The aim is to find the biaxial strain in the (001) plane at which the minimum direct gap of Ba2HfTiO6 (P4mm) reaches 2.427 eV, to within 0.010 eV. This is answered with LDA calculations in GPAW. Structural relaxation was carried out separately, with PBEsol, before the present calculations were run. The available runs are restricted to -2.4, -1.2, 0, +1.2 and +2.4 %.

The first run, at 0 %, gives 2.471 eV. Too high so far. A second run, needed to establish the direction, is made at -2.4 % and returns 2.569 eV. A straight line through the last two runs reaches the target at about +1.1 %. The nearest available setting is +1.2 %, which gives 2.423 eV. With this the target of 2.427 eV is met to within tolerance, and no further runs are needed.